We search 17 crystals that contain nitrogen for a minimum direct gap of 0.402 eV within 0.100 eV, computing one candidate at a time with r2SCAN in the unnamed code. All calculations use geometries relaxed beforehand with PBE. The mean atomic mass is known for all candidates and appears in the following table.

```
candidate  structure  mean atomic mass (u)
AlIn2N3         P3m1                 49.77
Sc3Ga2N5      I4/mmm                 34.43
AlGaIn5N7        R3m                 54.92
Ge3N4           P31c                 39.13
Ga5InN6         P3m1                 45.62
Au4N3F3           C2                 88.69
Sc3In2N5        C2/m                 43.45
Hf3Ge3N8         P-6                 61.82
Y2TaNO8           Cm                 41.73
Hf5GeN8           Pm                 76.94
Al2GaN3           Cm                 27.62
Sn3N4         P6_3/m                 58.88
HfSi5N8           Pm                 30.78
ZrSi5N8           Pm                 24.55
Si3N4          I-43d                 20.04
Ge5SnN8           Pm                 42.42
ScGa5N6         P3m1                 39.80
```

Earlier results for crystals that contain nitrogen show that a higher mean atomic mass mostly goes with a smaller minimum direct gap. We use this to choose the next candidate. First you compute Sc3In2N5 and get 2.066 eV. The value is too high. Next is Hf3Ge3N8, whose mean atomic mass of 61.82 u is higher, and the result is 1.899 eV. The result lies above the target. You move to a higher mean atomic mass and pick Hf5GeN8 (76.94 u), which yields 1.667 eV. Too high, so you choose Au4N3F3, whose mean atomic mass is higher at 88.69 u. The calculation gives 0.386 eV. The value is close enough to 0.402 eV, so this crystal is the answer.